Using VASP 6.6.1 with PBEsol, we search for the share of Sn replaced by Ge at which the maximum zone-centre vibration frequency of SnC (wurtzite) equals 718 cm⁻¹ to within 6 cm⁻¹. Keep in mind that runs are possible at 0, 16.7, 50, 83.3 and 100 % and at no other settings.

We start with 0 % and obtain 639 cm⁻¹. Since the first run sat at an extreme setting and gave too low a value, only one direction is left to search. The next run used 50 %. It gave 715 cm⁻¹. Since this falls within the tolerance, the search ends after two runs.